The aim is to find the strain along [11-20] under uniaxial stress at which the minimum direct gap of TiGeO4 (P-3m1) equals 3.030 eV, within a tolerance of 0.010 eV. The calculations use PBEsol in VASP. The set of settings at which calculations were possible is limited to 0, +0.75, +1.5 and +2.25 %.

At 0 %, the initial run yields 3.095 eV. A value that is too high at an extreme setting leaves only one direction open. Accordingly, +0.75 % was examined next, and it gave 3.033 eV. The result at +0.75 %, 3.033 eV, satisfies the target, so +0.75 % is taken as the answer.